## Search over share of Ni replaced by Pd for the lattice parameter a of ZrNiSn (half-Heusler)

Goal: find the share of Ni replaced by Pd at which the lattice parameter a of ZrNiSn (half-Heusler) reaches 6.28 Å, within 0.01 Å. Calculations with PBE in the unnamed plane-wave code. Only 0, 25, 50, 75 and 100 % are open for calculation.

First run at 25 % gives 6.21 Å. Too low, and the direction is not yet known. Second run at 75 %: 6.33 Å. Drawing a line through the last two results gives about 54 %. At 50 % the result is 6.28 Å. The target is met within tolerance after three runs. No further runs.